# Finding the biaxial strain in the (100) plane at which ZnSnP2 (I-42d) reaches a target density

For ZnSnP2 (I-42d), we look for the biaxial strain in the (100) plane that gives a density of 4.51 g/cm³ within 0.01 g/cm³. Each run is a calculation with PBEsol in VASP. The setup permits calculations at 0, +0.8, +1.6 and +2.4 %, and no other values can be chosen.

We begin at 0 % and obtain 4.58 g/cm³. It is known that stretching a crystal usually lowers its density. With the present value too high, the search therefore continues with +0.8 %, and the result is 4.55 g/cm³. A linear estimate from the last two runs places the target near +1.87 %. We therefore run at +1.6 %, the closest setting available, and obtain 4.51 g/cm³. The search ends here after three runs: +1.6 % gives 4.51 g/cm³, which meets the target.

The table below lists all runs described above, in the order in which they were carried out.

```
strain (%),density (g/cm³)
0,4.58
0.8,4.55
1.6,4.51
```